**Pressure required for a specified lattice parameter c in PtIrRuMo3 (Amm2)**

Target: a lattice parameter c of 14.12 Å for PtIrRuMo3 (Amm2), tolerance 0.01 Å. Variable: pressure. Calculations: PET-OMAD-S in UPET 0.3.1. Runs are available only at the following settings: 0, 4, 8, 12 and 16 GPa.

The search starts at 8 GPa, which gives 14.17 Å.

Status: too high. Because pressure usually shortens the lattice parameters, the search moves to 16 GPa, which yields 14.06 Å.

By a linear estimate, the target lies at about 11.6 GPa. Running at the nearest available setting, 12 GPa, gives 14.11 Å.

This meets the target. Final setting: 12 GPa. Final value: 14.11 Å. Runs used: three runs.